Using LDA in VASP 6.6.1, candidates from 15 crystals of three elements are calculated one after another until one has a refractive index of 1.525, within 0.060. Structural relaxation used a different method, PBEsol.

The table lists the band gap of every candidate, taken from earlier calculations.

| candidate | structure | band gap (eV) |
|---|---|---|
| Li8TeS3 | Pm-3m | 2.332 |
| Si5GeN8 | I-4 | 3.536 |
| Cs4Br3Cl | Im-3m | 4.373 |
| TaSbO5 | Amm2 | 1.171 |
| Cs2PdF6 | Fm-3m | 2.140 |
| Tl2SiF6 | Fm-3m | 4.658 |
| Al3As2P | P3m1 | 1.275 |
| Mg2SeS | P-4m2 | 2.623 |
| Li8Te3S | Pm-3m | 2.250 |
| K4BrCl3 | Pm-3m | 4.579 |
| AlBN2 | P3m1 | 4.044 |
| K4Br3Cl | Im-3m | 3.919 |
| K4Br3Cl | Pm-3m | 4.235 |
| Al2AsP | R3m | 1.258 |
| Rb4Br3Cl | Im-3m | 3.979 |

Earlier results show a pattern for crystals of three elements. Those with a larger band gap mostly have a lower refractive index, which guides the next pick. First: Rb4Br3Cl, with a refractive index of 1.724. Too high. Next comes K4BrCl3, with a larger band gap of 4.579 eV, giving 1.575. This is the crystal that was sought, and the search ends.